The question is which share of Se replaced by S brings the density of BiSbTe2Se (R3m) to 7.331 g/cm³, within 0.010 g/cm³. Calculations with LDA in SIESTA 5.4.2 answer it. Runs are possible only at 0, 33.3, 66.7 and 100 %.

At 33.3 %, the first result is 7.253 g/cm³. That is too low. The direction is not yet clear, so a second run follows at 66.7 %. It gives 7.175 g/cm³. Wrong direction. The next setting, 0 %, lies on the other side. It yields 7.330 g/cm³. The value falls inside the tolerance. The search took three runs in all.